This search looks for the share of P replaced by C that brings the lattice parameter a of TaNbP2 (Pmm2) to 3.081 Å, to within 0.009 Å, using PET-OMat-S in UPET 0.3.1. Because runs can only be performed at 0, 12.5, 62.5, 87.5 and 100 %, the question comes down to choosing among these settings.

Starting at 100 %, the calculation returns 3.056 Å. The search began at the edge of the range, where the result turned out too low. That narrowed the options to settings on one side only, and the following run, with 62.5 %, gives 3.167 Å. A linear estimate from the last two runs points to roughly 92 %, so the next run uses the nearest available setting, 87.5 %, and yields 3.102 Å. The search closes without a match. The target of 3.081 Å lies between the results for 87.5 % and 100 %, two adjacent settings, but both miss by more than the tolerance allows. Of the pair, 87.5 % comes nearest with 3.102 Å. Interpolating linearly between them puts the target at about 93 %.